**Screening films with (111) faces for a target surface energy**

We search 14 films with (111) faces for one with a surface energy of 0.975 J/m². A deviation of up to 0.060 J/m² is accepted. Each candidate is calculated in turn with r2SCAN in VASP. The mean nearest-neighbour distance of every candidate is known from earlier calculations. It is shown below.

| candidate | crystal structure | film | mean nearest-neighbour distance (Å) |
|---|---|---|---|
| Pd(111) | fcc | 4.5 Å | 2.77 |
| Li2O(111) | antifluorite | 13.2 Å | 1.96 |
| Cu3Pt(111) | Cu3Au type | 6.4 Å | 2.57 |
| Cs2TeI6(111) | Fm-3m | 13.4 Å | 3.21 |
| Al(111) | fcc | 9.3 Å | 2.81 |
| K2PtBr6(111) | Fm-3m | 18.3 Å | 2.72 |
| Cr(111) | bcc | 8.9 Å | 2.29 |
| Ca2Si(111) | antifluorite | 16.6 Å | 3.10 |
| Ni2Si(111) | antifluorite | 6.1 Å | 2.24 |
| CdPt3(111) | Cu3Au type | 4.6 Å | 2.75 |
| K2S(111) | antifluorite | 17.0 Å | 3.20 |
| YSn3(111) | Cu3Au type | 8.0 Å | 3.17 |
| Sr(111) | bcc | 5.4 Å | 3.90 |
| Cs2PtI6(111) | Fm-3m | 19.5 Å | 3.00 |

Within films with (111) faces, crystals with a larger mean nearest-neighbour distance mostly show a lower surface energy. This comes from earlier results. It guides which candidate we try. First, Pd(111) is calculated. Its surface energy is 1.543 J/m². The value is too high. We therefore choose a crystal with a larger mean nearest-neighbour distance. That crystal is Ca2Si(111), with 3.10 Å. It gives 0.547 J/m². The last two results define a straight line. That line reaches the target at a mean nearest-neighbour distance of about 2.96 Å. Of the candidates left, Cs2PtI6(111) is nearest (3.00 Å). It yields 0.078 J/m². The result for Cs2PtI6(111) moved away from the target. This goes against the rule of thumb. So the mean nearest-neighbour distance is not all that counts. The search goes on. Since the result is too low, the next candidate has a smaller mean nearest-neighbour distance. It is Al(111), whose mean nearest-neighbour distance is 2.81 Å. The calculation gives 0.967 J/m². This value is close enough to 0.975 J/m². The search is complete after four runs.